At which strain along [100] under uniaxial stress does the minimum direct gap of Ga2SnTe (I-42d) come to 0.533 eV, within 0.008 eV? Calculations with HSE06 in VASP are used to answer this. The crystal structures were relaxed with r2SCAN before these calculations. Results can be obtained for -1.5, 0, +1.5 and +3 %, and for no setting in between or beyond.

The first run, at 0 %, gives 0.609 eV. Since the result is too high and the direction of change is unknown from one point, a run at -1.5 % is added. It yields 0.622 eV. The change moved away from the target. A run on the other side, at +1.5 %, gives 0.539 eV. This meets the target within the tolerance. The search ends after three runs.

For reference, all runs are tabulated below in the order of execution.

```
strain (%)  minimum direct gap (eV)
0                             0.609
-1.5                          0.622
1.5                           0.539
```